Selection of a crystal with a given effective electron mass from crystals that contain gallium

The task is to find, among 11 crystals that contain gallium, one whose effective electron mass equals 0.42 mₑ within 0.02 mₑ. Each candidate is calculated in turn with VASP at the LAK level. All crystal structures had first been relaxed with r2SCAN before the values were calculated.

The table below lists the candidates together with their band gap, as obtained in earlier calculations.

| candidate | band gap (eV) |
|---|---|
| AlGaB2N4 (R3m) | 3.7 |
| ScGaBN3 (P-3m1) | 1.0 |
| Ga3In3Sb5As (Cm) | 0.3 |
| AlGaIn2S6 (P-6m2) | 1.2 |
| AlGaBN3 (P3m1) | 3.8 |
| AlGaInP3 (P3m1) | 2.0 |
| AlGaIn2O6 (Cm) | 2.3 |
| Ga5SbAs3P (Cm) | 1.2 |
| GaInAs2 (Pmn2_1) | 0.8 |
| AlGa4Sb5 (R3m) | 0.7 |
| YGaO3 (R-3c) | 5.3 |

In earlier results for crystals that contain gallium, the band gap and the effective electron mass mostly rise together: a larger band gap is accompanied by a larger effective electron mass. The choice of candidates follows this trend.

A first calculation is made for Ga3In3Sb5As, giving 0.02 mₑ.

Since the result is too low, a larger band gap is required. The candidate AlGaIn2O6 (2.3 eV) gives 0.26 mₑ.

A straight line through the last two results puts the target at a band gap of about 3.6 eV. Of the candidates left, AlGaB2N4 comes nearest, at 3.7 eV. It gives 0.43 mₑ.

The target, 0.42 mₑ, is met by this crystal, which is therefore the one sought.